The target was a band gap of 1.013 eV for MnPS3 (C2/m), within 0.006 eV, reached by varying the biaxial strain in the (001) plane. The calculations used rev-vdW-DF2 in VASP 6.6.1. Runs were possible only at -1, 0, +1 and +2 %.

A first calculation at -1 % returned 0.887 eV.

An initial value below the target, obtained at the limit of the range, left settings on only one side to try. Next was 0 %: 0.930 eV.

A linear estimate from the last two runs put the target near +1.9 %. The run at +2 %, the closest setting available, gave 1.012 eV.

The result fell inside the tolerance, so no further runs were made. The search took three runs.